Finding the strain along [001] under uniaxial stress that brings InCuW2O8 (P2) to a chosen volume per atom

We look for the strain along [001] under uniaxial stress that brings the volume per atom of InCuW2O8 (P2) to 11.374 Å³, within 0.005 Å³, using PET-OMAD-S+D3(BJ) calculations in UPET 0.3.1. Each candidate setting must come from this list: -2, -1, 0, +1 and +2 %.

We start at 0 % and obtain 11.344 Å³. The current value is too low. It is known that stretching a crystal usually gives it more volume, so the search shifts to +1 % and finds 11.372 Å³. The value falls inside the tolerance around the target, which ends the search after two runs.